For Au (fcc) we search for the share of Au replaced by Pd that gives a mean nearest-neighbour distance of 2.87 Å within 0.01 Å. Each run is an EAM calculation in LAMMPS. Runs are possible only at 0, 12.5, 62.5, 75 and 100 %.

Our first setting is 0 %. It gives 2.89 Å. The first run sat at one end of the available range and came out too high, so only settings on one side remain. The next run uses 62.5 % and gives 2.80 Å. From the last two runs, a straight line predicts the target at roughly 14 %. The nearest setting on offer is 12.5 %. It yields 2.87 Å. That is within the tolerance, so the search ends here.